At which strain along [0001] under uniaxial stress does the extinction coefficient at 193 nm of WSi2 (P6_222) reach 2.451, within 0.010? r2SCAN (shifted to the M06-2X gap) calculations in VASP 6.6.1 answer this. You can run the calculation at -1, 0, +1 and +2 %, but at no other setting.

We start at 0 % and obtain 2.390. Too low. With a single point the direction is unknown, so we try +2 %, which gives 2.454. That meets the target 2.451 within the tolerance. Search complete after two runs. For exactly 2.451, interpolation between the runs suggests about +1.91 %.